Target: a lattice parameter c of 21.7136 Å (tolerance 0.0200 Å) for CdHgTeSe (R3m), adjusted through the share of Se replaced by S. Method: PBEsol, VASP. Calculations are available only at 0, 33.3, 66.7 and 100 %.

A first run was made at 66.7 %. It gives 21.5912 Å.

The result lies below the target. A second run at 0 %, needed to establish the direction, gives 21.8551 Å.

A straight line through the last two runs reaches the target at about 36 %. The nearest available setting is 33.3 %, which gives 21.7177 Å.

The result agrees with the target of 21.7136 Å within the tolerance, so no further runs were made.